### Finding the pressure that gives GaIn3Cu4O8 (P2/m) the right density

Calculations with MACE-MPA-0 in MACE are used to track down the pressure at which the density of GaIn3Cu4O8 (P2/m) comes to 6.16 g/cm³, allowing a margin of 0.03 g/cm³. Because runs can only be performed at 0, 3, 6 and 12 GPa, the question comes down to choosing among these settings.

The first run, at 3 GPa, gives 6.22 g/cm³. So far the result is too high. Physics offers a guide here: pressure raises the density. Following that hint, the next run uses 0 GPa and yields 6.07 g/cm³. The search closes without a match. The target of 6.16 g/cm³ lies between the results for 0 GPa and 3 GPa, two adjacent settings, but both miss by more than the tolerance allows. Of the pair, 3 GPa comes nearest with 6.22 g/cm³. Interpolating linearly between them puts the target at about 1.8 GPa.